Determination of the strain along [11-20] under uniaxial stress at which MgCdSeS (P3m1) attains a specified volume per atom

Which strain along [11-20] under uniaxial stress gives MgCdSeS (P3m1) a volume per atom of 25.570 Å³, to a tolerance of 0.010 Å³? Runs with PBEsol in ABINIT 10.8.3 settle the question. The available runs are limited to the settings 0, +1.2, +2.4 and +3.6 %.

The initial run is made at 0 % and gives 25.378 Å³.
It is known that stretching a crystal usually gives it more volume. With the current value too low, the appropriate next setting is therefore +2.4 %, giving 25.520 Å³.
A straight line through the last two runs reaches the target at about +3.2 %. The nearest available setting, +3.6 %, gives 25.573 Å³.
That result lies within the tolerance, and the search is complete.

All runs are summarised in the table below, in chronological order.

| strain (%) | volume per atom (Å³) |
|---|---|
| 0 | 25.378 |
| 2.4 | 25.520 |
| 3.6 | 25.573 |